At what pressure does the minimum direct gap of GaAl3N4 (P-43m) come to 5.5 eV, within 0.1 eV? Calculations with GLLB-SC in GPAW will settle this. The structures used here were not relaxed with the same method. They had been relaxed earlier with r2SCAN. It is worth stating the constraint explicitly: the only settings available for runs are 0, 5, 10 and 20 GPa.

Starting at 10 GPa, we find 5.9 eV.

We are too high, but one run does not show which direction lowers the value. A second run at 20 GPa gives 6.1 eV.

The last step went the wrong way, so we try 5 GPa, on the other side. This gives 5.7 eV.

If we draw a straight line through the last two points, it meets the target near −2.5 GPa. We take 0 GPa, the closest setting we have, and obtain 5.5 eV.

That lies within the tolerance of the target, so the search ends here.